We seek the pressure at which the band gap of InBSbP (R3m) equals 0.614 eV to within 0.007 eV. The calculations use r2SCAN as implemented in VASP. Runs are limited to 0, 1.5, 3 and 6 GPa, and no intermediate settings are available.

The first run, at 0 GPa, gives 0.686 eV.

A value that is too high at the outermost setting leaves only one direction for the search. The next run therefore used 3 GPa, and the value obtained was 0.619 eV.

The target value is thus reached within the tolerance, and the search ends at this point.